### Finding the biaxial strain in the (001) plane at which B4SbAs3 (Cm) reaches a given density

Consider B4SbAs3 (Cm). Calculations with PBEsol in VASP 6.6.1 are used to find the biaxial strain in the (001) plane at which its density equals 5.606 g/cm³, to within 0.010 g/cm³. The setting cannot be varied freely here, because results can be obtained at -3, -2, -1 and 0 % and at no other values.

The first run, at 0 %, gives 5.517 g/cm³. So far the value is too low. Since stretching a crystal usually lowers its density, the next setting should lie on the side that corrects this, and we therefore try −1 %, which gives 5.604 g/cm³. This meets the target: at −1 % the value is 5.604 g/cm³, after two runs in all.